Here we search 12 crystals that contain platinum for a maximum atomic spin moment of 4.52 μB within 0.06 μB. We run PBEsol calculations in SIESTA 5.4.2, one candidate after the other. Before these calculations, the structures had been relaxed with PBE, which is not the method used for the values here.

From earlier calculations we already know the density of states near the Fermi level of every candidate. These values are collected in the following table.

```
candidate,structure,DOS within 0.2 eV of the Fermi level (states/eV per atom)
CoPt,P4/mmm,1.19
FeNi2Pt,P3m1,1.22
Co3Ni2Pt2,I4/mmm,1.30
FeCuAuPt,Pmm2,0.71
FeNiPt2,Pmmm,1.06
Fe5Pt,P-3m1,0.97
FeNiPt,P3m1,0.89
CoNi2Pt,C2/m,1.30
Fe4Ni3Pt,C2/m,0.64
AlFeNiPt,F-43m,1.01
Cs2MnPtI6,P-3m1,0.42
Ni3Pt,C2/m,1.63
```

The search is guided by a trend seen in earlier results for crystals that contain platinum, where a higher density of states near the Fermi level mostly goes with a smaller maximum atomic spin moment.

The first candidate is Co3Ni2Pt2, and its maximum atomic spin moment comes out as 1.78 μB. We fell short, so next comes Cs2MnPtI6, whose density of states near the Fermi level of 0.42 states/eV per atom is lower. Its result is 4.52 μB. The answer is Cs2MnPtI6: its 4.52 μB meets the target, and we needed two runs to find it.